Among 14 films with (001) faces that contain nitrogen, a crystal with an ionisation energy of 5.31 eV within 0.10 eV is sought. The ionisation energy is calculated for one candidate at a time, with PBE in VASP 6.6.1.

The mean nearest-neighbour distance of each candidate is known from earlier calculations and is listed below.

| candidate | crystal structure | film | mean nearest-neighbour distance (Å) |
|---|---|---|---|
| ScAlGaN3(001) | – | 13 Å, Ga at the surface | 2.0275 |
| Nb3N5(001) | Cmcm | 15.5 Å | 1.9681 |
| YScAlN3(001) | – | 13 Å, Y at the surface | 2.1049 |
| LuN(001) | rock salt | 14.3 Å | 2.3197 |
| YN(001) | rock salt | 9.8 Å | 2.3511 |
| LuScN2(001) | – | 10 Å, Sc at the surface | 2.2139 |
| ScAlInN3(001) | – | 13 Å, In at the surface | 2.1235 |
| Si2GeN4(001) | P2_1/m | 13.6 Å | 1.7347 |
| Ta3N5(001) | Cmcm | 5.2 Å | 1.9419 |
| AlN(001) | rock salt | 10.1 Å | 2.0233 |
| YSc4N5(001) | I4/m | 6.9 Å | 2.2240 |
| BaSiN2(001) | Cmce | 11.5 Å | 1.9788 |
| ScN(001) | rock salt | 11.3 Å | 2.2086 |
| TaNO(001) | P2_1/c | 5.2 Å | 1.9286 |

Earlier results for films with (001) faces that contain nitrogen show that those with a larger mean nearest-neighbour distance mostly have a lower ionisation energy. For films with (001) faces that contain nitrogen, this is used to guide the choice.

The search starts with BaSiN2(001), which gives 3.14 eV. A smaller mean nearest-neighbour distance is sought because the last value is too low. The candidate Si2GeN4(001) (1.7347 Å) is taken and gives 5.85 eV. A larger mean nearest-neighbour distance is sought because the last value is too high. The candidate Ta3N5(001) (1.9419 Å) is taken and gives 5.27 eV. This crystal is therefore the one sought, and the search ends after three runs.